Here, 8 crystals that contain platinum are candidates. One of them should have an isotopically pure lattice thermal conductivity at 300 K of 6.49 W/(m K), within 0.40 W/(m K). The candidates are calculated one by one with PET-OMAD-S, using UPET 0.3.1.

For each candidate, the mean atomic mass is known in advance. The values are as follows.

| candidate | structure | mean atomic mass (u) |
|---|---|---|
| Rb2PtC2 | P-3m1 | 78.01 |
| Cs2PtC2 | P-3m1 | 96.98 |
| Cs2PtS2 | Immm | 105.00 |
| ZrPtGe | half-Heusler | 119.64 |
| K2PtS2 | Immm | 67.48 |
| YPtSb | half-Heusler | 135.25 |
| K2PtC2 | P-3m1 | 59.46 |
| ScPtSb | half-Heusler | 120.60 |

Earlier results are available for crystals that contain platinum. They show that those with a higher mean atomic mass mostly have a higher isotopically pure lattice thermal conductivity at 300 K, and the candidates are chosen accordingly. First, Cs2PtS2 is calculated. The result is 2.61 W/(m K). The result is too low. A higher mean atomic mass is therefore sought. YPtSb is chosen (135.25 u), and it gives 6.43 W/(m K). This crystal is accordingly the one looked for, and no further crystals are examined.